## Identification of a crystal with a prescribed formation energy among crystals of space group P-6m2

Calculations with PBE in Quantum ESPRESSO 7.5 are used to find, among 12 crystals of space group P-6m2, a crystal whose formation energy equals -2.050 eV/atom to within 0.100 eV/atom. Only one candidate is calculated at a time. The following table lists the mean nearest-neighbour distance of the candidates as determined in earlier calculations.

```json
[
  {"candidate": "TiNb2CN2", "mean nearest-neighbour distance (Å)": 2.21},
  {"candidate": "Ca4MnS5", "mean nearest-neighbour distance (Å)": 2.69},
  {"candidate": "ZrHfN2", "mean nearest-neighbour distance (Å)": 2.28},
  {"candidate": "ZrSiO4", "mean nearest-neighbour distance (Å)": 1.71},
  {"candidate": "ZnSnN2", "mean nearest-neighbour distance (Å)": 2.12},
  {"candidate": "Cu2BiSb", "mean nearest-neighbour distance (Å)": 2.66},
  {"candidate": "Ti2PBr", "mean nearest-neighbour distance (Å)": 2.54},
  {"candidate": "Sc2GaInO6", "mean nearest-neighbour distance (Å)": 2.05},
  {"candidate": "Sc6BiSb", "mean nearest-neighbour distance (Å)": 3.16},
  {"candidate": "PdIr4Si", "mean nearest-neighbour distance (Å)": 2.55},
  {"candidate": "PdRu4Si", "mean nearest-neighbour distance (Å)": 2.53},
  {"candidate": "ScAlAg2O4", "mean nearest-neighbour distance (Å)": 2.06}
]
```

The choice of the next candidate was guided by earlier results for crystals of space group P-6m2, according to which the formation energy mostly rises with the mean nearest-neighbour distance.

The first candidate is ZrSiO4, for which a formation energy of -3.016 eV/atom is obtained. As the value falls short of the target, a candidate with a larger mean nearest-neighbour distance is chosen, namely Sc2GaInO6 (2.05 Å), which yields -2.526 eV/atom. A straight line through the last two results places the target at a mean nearest-neighbour distance of about 2.38 Å. Of the remaining candidates, ZrHfN2 (2.28 Å) comes closest and gives -1.710 eV/atom. Assuming a linear relation between the last two points, the target corresponds to a mean nearest-neighbour distance of roughly 2.18 Å. Among the candidates left, TiNb2CN2 is closest at 2.21 Å, and it yields -0.933 eV/atom. The result for TiNb2CN2 departs from the target despite the rule of thumb. Since the mean nearest-neighbour distance is evidently not all that matters, the search is continued with the remaining candidates. With the result above the target, ScAlAg2O4 is selected next for its smaller mean nearest-neighbour distance of 2.06 Å. This yields -2.053 eV/atom. As this value lies within the tolerance of the target, the search among the crystals was concluded with this candidate.